Calculations with PET-OMAD-S in UPET determine at which share of Sc replaced by Y the Young's modulus of ScN (rock salt) reaches 307 GPa, to within 5 GPa. Calculations are available only at 0, 25, 75 and 100 %.

Run one, at 100 %: 289 GPa. The opening run, at an extreme setting, gave too low a value. That leaves settings on a single side. Next is 25 %, with a result of 351 GPa. A straight line through the last two runs reaches the target at about 78 %. The nearest available setting, 75 %, gives 305 GPa. This matches the target within the tolerance. The search ends here, after three runs.

The runs, in the order performed, are as follows.

```
share replaced (%),Young's modulus (GPa)
100,289
25,351
75,305
```